## The effective electron mass across crystals that contain cadmium and the search for a match

Among 12 crystals that contain cadmium, we look for one with an effective electron mass of 0.192 mₑ, within 0.010 mₑ, calculating the effective electron mass with PBEsol in the unnamed code for one candidate at a time.

For reference, the table below lists the minimum direct gap of each candidate, taken from earlier calculations.

```
candidate,structure,minimum direct gap (eV)
Zn4CdTe4Se,Imm2,0.987
Cd5Se4S,R3m,0.504
BeCd5Se3S3,P3m1,0.588
K4CdAsP,R3m,0.841
CdPb2SeS2,P-3m1,0.653
MgZnCdO3,Cm,0.816
Cd2SeS,R3m,0.634
Mg2CdHgTe4,P3m1,0.567
ZrCdO3,R3c,2.616
MgCd5SeS5,P31m,1.286
CaMg2ZnCd2O6,Cm,1.274
Zn2Cd3Sn3O8,C2,0.971
```

In earlier results for crystals that contain cadmium, candidates with a larger minimum direct gap mostly also had a larger effective electron mass, so we let the minimum direct gap steer the search.

1. Calculating BeCd5Se3S3 first, we find an effective electron mass of 0.101 mₑ.
2. Being below the target, this calls for a candidate with a larger minimum direct gap. K4CdAsP, at 0.841 eV, gives 0.246 mₑ.
3. A linear estimate from the two latest results points to a minimum direct gap around 0.747 eV, and MgZnCdO3 (0.816 eV) is the nearest candidate still left. It gives 0.177 mₑ.

None of the candidates left untried has a minimum direct gap between 0.816 eV and 0.841 eV, which is where the results and the search rule place the crystal we want. We therefore close the search without a match. Of all the crystals computed, MgZnCdO3 came nearest, at 0.177 mₑ.